The task is to find which of 11 rhenium-doped crystals reaches a substitution energy of 4.80 eV ±0.20 eV. Candidates are run one by one with r2SCAN in the unnamed code.

Here are the candidates with their distance to the site's neighbours, taken from earlier calculations:

| candidate | crystal structure | defect | mean distance to neighbours (Å) |
|---|---|---|---|
| MnAl12 | Im-3 | Re-doped, cell of 52 atoms | 2.692 |
| FeNi3 | Cu3Au type | Re-doped, cell of 32 atoms | 2.526 |
| Mn3Al10 | P6_3/mmc | Re-doped, cell of 26 atoms | 2.655 |
| SnS | Pnma | Re-doped, cell of 32 atoms | 2.373 |
| W2B | I4/mcm | Re-doped, cell of 24 atoms | 2.752 |
| ZnS | P6_3mc | Re-doped, cell of 48 atoms | 2.318 |
| Pd | fcc | Re-doped, cell of 27 atoms | 2.711 |
| BiFeO3 | R3c | Re-doped, cell of 40 atoms | 2.006 |
| Rb3Cr2Cl9 | P6_3/mmc | Re-doped, cell of 28 atoms | 2.396 |
| ZrO2 | P4_2/nmc | Re-doped, cell of 48 atoms | 1.985 |
| HfN | rock salt | Re-doped, cell of 32 atoms | 2.272 |

Among rhenium-doped crystals, those with a larger distance to the site's neighbours have mostly had a lower substitution energy in earlier results. That guides which candidate to try.

1. First up: Re-doped Rb3Cr2Cl9, giving 3.61 eV.
2. Fell short. Next, Re-doped ZnS, whose distance to the site's neighbours is smaller at 2.318 Å, gives 4.83 eV.

It matches 4.80 eV, which ends the search after two runs.